The aim is to find, among 12 point defects in crystals that contain aluminium, a crystal whose maximum gap near the Fermi level is 0.446 eV to within 0.100 eV. The maximum gap near the Fermi level was computed with r2SCAN in the unnamed code, one candidate at a time.

Below, the candidates are listed together with their distance to the site's neighbours from earlier calculations.

```
candidate,crystal structure,defect,mean distance to neighbours (Å)
Zn3Al2SnO8,Cm,"Pb-doped, cell of 28 atoms",2.1907
AlGa3P2N2,Cm,"O-doped, cell of 32 atoms",2.1148
AlGa2N3,Imm2,"Ti-doped, cell of 30 atoms",2.0033
Al2Ga4SbAs5,Pm,"Bi-doped, cell of 48 atoms",2.6480
AlCuSe2,I-42d,"Zn-doped, cell of 40 atoms",2.4921
ScAlO3,R3c,25% Pb,2.3246
Al2In2Sb3As,Pm,"Te-doped, cell of 32 atoms",2.8533
YAlAsP,Pmm2,"S-doped, cell of 32 atoms",2.6107
AlAgO2,P6_3/mmc,25% As,2.1183
YAlO3,R32,16.7% N,2.1063
Al2SiGeO7,Cm,"Fe-doped, cell of 44 atoms",1.7537
Na7Al3O8,P-1,"Ga-doped, cell of 36 atoms",1.8564
```

Earlier results for point defects in crystals that contain aluminium show that those with a larger distance to the site's neighbours mostly have a smaller maximum gap near the Fermi level. We use this to guide the choice of candidates.

For the first candidate, AlAgO2 with 25% As, the calculation yields a maximum gap near the Fermi level of 1.046 eV. This is too high, so the next candidate should have a larger distance to the site's neighbours. We chose ScAlO3 with 25% Pb, with a distance to the site's neighbours of 2.3246 Å, which gives 2.536 eV. The result for ScAlO3 with 25% Pb moved away from the target, against the rule of thumb, so the distance to the site's neighbours is not all that matters here. The search continues nonetheless. Since the result is too high, we moved to a larger distance to the site's neighbours and calculated Bi-doped Al2Ga4SbAs5 (2.6480 Å), obtaining 0.487 eV. This crystal satisfies the target of 0.446 eV, which ends the search.